This section searches 15 crystals of 5 elements for a mean nearest-neighbour distance of 1.4668 Å, with a tolerance of 0.0400 Å. Each candidate is calculated in turn with PET-OMat-S+D3(BJ) using UPET.

The following table gives the known mean atomic mass of every candidate.

| candidate | structure | mean atomic mass (u) |
|---|---|---|
| Bi4Sb4Te5SeS6 | Pm | 112 |
| HfAlGaMoO8 | Cm | 42 |
| W3MoTe2Se5S | Pm | 111 |
| AlGaIn3AsP4 | Cm | 64 |
| Zn2BeHgTe2Se2 | Pmm2 | 94 |
| Cd5PbTeSe2S3 | Cm | 96 |
| AlGa4InSe3S3 | Cm | 63 |
| Cs2Ag4IBrCl4 | Pm | 87 |
| Bi2SbAsTe3Se3 | Pm | 123 |
| Mg2CdHgSeS3 | Amm2 | 67 |
| MgCdCu4Si2Se8 | Pm | 67 |
| GaInH6N2F6 | Cm | 21 |
| MgZn2Al3Sb3Te3 | Cm | 82 |
| CsRbTl2BrCl5 | Imm2 | 88 |
| CaYScTe2Se2 | P2/m | 84 |

Within crystals of 5 elements, earlier results link a higher mean atomic mass to a larger mean nearest-neighbour distance in most cases. The candidates are chosen accordingly.

The search starts with AlGa4InSe3S3, whose mean nearest-neighbour distance comes out as 2.4051 Å.

The result lies above the target. The search therefore moves to GaInH6N2F6, whose mean atomic mass is lower at 21 u, and obtains 1.4823 Å.

This crystal fulfils the condition, which concludes the search.